The question here is which strain along [0001] under uniaxial stress brings the minimum direct gap of TiSiC2 (P6_3mc) to 1.193 eV, within 0.006 eV. We answer it with PBE calculations in VASP 6.6.1. The choice is limited to the settings that can actually be calculated, namely -3, -1.5, 0, +1.5 and +3 %.

At +3 %, the first calculation comes out at 1.164 eV. The opening run sat at one end of the range of settings, and its value was too low. With only one direction left to explore, we move to +1.5 %, which produces 1.196 eV.

This meets the target of 1.193 eV within the tolerance, so no further runs are needed. In all, the search took two runs. Between the runs, an interpolation puts the exact value of 1.193 eV at about +1.64 %.